# Picking from crystals that contain silver the crystal closest to a target shear modulus

We look among 16 crystals that contain silver for one whose shear modulus is 69 GPa, to within 2 GPa. Each candidate is calculated separately with PET-OMat-S in UPET 0.3.1. Here is the formation energy of each candidate, known from earlier calculations:

| candidate | structure | formation energy (eV/atom) |
|---|---|---|
| Cs3KAg2As2 | Pm | −0.37 |
| Co3Ag | P-6m2 | 0.25 |
| BeAg2SnSe4 | I-4 | −0.38 |
| Al3NiAg2 | P4/mmm | −0.23 |
| InCoAgPd | P3m1 | 0.16 |
| AlCu2Ag | P2/m | −0.04 |
| InAgAuPd | P3m1 | −0.11 |
| Na2In3AgS6 | C2/m | −0.71 |
| SrAg2S2 | I4_1/amd | −0.92 |
| Li2NiAg4Pt | R-3m | −0.11 |
| CaAg3Pt2 | P6/mmm | −0.31 |
| Ag2HgSnSe2S2 | Amm2 | −0.24 |
| Al2NiAg | C2/m | −0.20 |
| Cs3KAg2Sb2 | Pm | −0.40 |
| Co2AgIr | P4/mmm | 0.37 |
| InNiAgPd | P3m1 | 0.03 |

Among crystals that contain silver, a higher formation energy has mostly gone with a higher shear modulus in earlier results, so the search uses that. The first run, for Al2NiAg, gives 35 GPa. Below target. Next is Co3Ag, with a higher formation energy of 0.25 eV/atom. Result: 56 GPa. Too low. So next a crystal with a higher formation energy: Co2AgIr, whose formation energy is 0.37 eV/atom. It gives 69 GPa. This is the crystal that was sought, with a value matching 69 GPa.